### Searching crystals that contain magnesium for a target elastic constant C44

The elastic constant C44 of 11 crystals that contain magnesium is not yet known. One with 46.0 GPa, within 1.0 GPa, is wanted. They are calculated one at a time with LDA in VASP. For each candidate, the mean nearest-neighbour distance is already known from earlier calculations. The values follow.

| candidate | structure | mean nearest-neighbour distance (Å) |
|---|---|---|
| MgSnN2 | R3m | 2.03 |
| MgZnSe2 | P3m1 | 2.45 |
| Li2MgPb | Heusler | 2.89 |
| MgSnO3 | cubic perovskite | 2.15 |
| MgO | P4_2/mnm | 1.93 |
| Mg2CdHg2Te5 | I-4m2 | 2.77 |
| Mg2SeS | R3m | 2.46 |
| MgTl | CsCl type | 3.09 |
| Li3Mg | Fm-3m | 2.91 |
| MgS | wurtzite | 2.42 |
| Mg2ZnCdO4 | P3m1 | 1.97 |

Earlier results for crystals that contain magnesium show that a larger mean nearest-neighbour distance mostly goes with a lower elastic constant C44. This guides the choice among the candidates.

The first candidate is MgS. Its elastic constant C44 comes out at 17.9 GPa.

The result is below the target, so a crystal with a smaller mean nearest-neighbour distance comes next. This is MgO, with 1.93 Å. Its result is 46.2 GPa.

The target is met by MgO, with 46.2 GPa, after two runs.